This protocol describes a search for the number of layers at which the minimum direct gap of CdI2 (CdI2 type) equals 2.651 eV within 0.009 eV. All runs use PBE+D3(BJ) in VASP 6.6.1. No settings other than 1, 2, 3 and 4 layers can be used for a run.

The starting point is 2 layers, with a result of 2.530 eV. Too low. To learn the direction, we make a second run at 4 layers, which yields 2.477 eV. That moved away from the target, so the next run is at 1 layer, on the other side. Result: 2.657 eV. This is within tolerance. The answer is 1 layer, where the value is 2.657 eV (target 2.651 eV, three runs in total).